**Finding the biaxial strain in the (100) plane that gives Cd4HgTe3S2 (Cm) the wanted volume per atom**

Goal: find the biaxial strain in the (100) plane at which Cd4HgTe3S2 (Cm) has a volume per atom of 32.573 Å³, give or take 0.060 Å³. Method: MACE-MPA-0 in MACE 0.3.16. The runs are limited to the following settings: -2, -1, 0, +1 and +2 %.

Starting at 0 % gives 32.279 Å³. The value so far is too low. Since stretching a crystal usually gives it more volume, the next run goes to +2 %, which gives 32.936 Å³.

A linear estimate gives about +0.9 %. The closest available setting is +1 %, with 32.604 Å³. Close enough to the target of 32.573 Å³. Done after three runs.